The task is to pick, from 10 films with (11-20) faces that contain carbon, a crystal whose work function is 4.501 eV, give or take 0.060 eV. Each candidate is calculated in turn with PBEsol, using GPAW. Here are the candidates together with their mean nearest-neighbour distances, taken from earlier calculations.

| candidate | crystal structure | film | mean nearest-neighbour distance (Å) |
|---|---|---|---|
| Ta2AlC(11-20) | R-3m | 9.2 Å | 2.298 |
| Ba2Ag2CS(11-20) | P-6m2 | 4.3 Å | 2.343 |
| ZnSnTeC(11-20) | R3m | 5.7 Å | 2.086 |
| LiMoC2(11-20) | R-3m | 9.2 Å | 2.003 |
| AlInTeC(11-20) | R3m | 5.3 Å | 2.222 |
| Y2SeC(11-20) | R-3m | 5.6 Å | 2.494 |
| Ge3Sn2C(11-20) | P3m1 | 5.9 Å | 2.269 |
| WSiC2(11-20) | P3m1 | 6.2 Å | 1.883 |
| Mo5P2C3(11-20) | – | 7 Å, P at the surface | 2.205 |
| Ca2Y2As2C(11-20) | P-6m2 | 6.2 Å | 2.553 |

Earlier calculations on films with (11-20) faces that contain carbon show a trend that guides our choice: crystals of this kind with a larger mean nearest-neighbour distance mostly have a smaller work function. To begin, we calculate LiMoC2(11-20) and obtain a work function of 4.586 eV. To bring the value down, a crystal with a larger mean nearest-neighbour distance is needed. ZnSnTeC(11-20), with a mean nearest-neighbour distance of 2.086 Å, gives 4.540 eV. This matches the target of 4.501 eV, so this crystal is the one we were looking for. The search took two runs.